At which biaxial strain in its plane does the ionisation energy of InBiBr6 (single layer) come to 7.26 eV? The tolerance is 0.01 eV. To answer this, I ran PBE calculations in Quantum ESPRESSO 7.5. The structures used here come from an earlier relaxation with PBEsol. Runs are possible only at the following settings: 0, +1.2, +2.4 and +4.8 %.

The first run, at 0 %, gives 7.07 eV. The first result, taken at the outermost setting, was under the target. The search can only move one way from there, so +2.4 % followed, giving 7.17 eV. A linear estimate from the last two runs puts the target near +4.6 %. The closest setting I can use is +4.8 %. The result there is 7.26 eV. This result is within the tolerance of the target. The search ends here.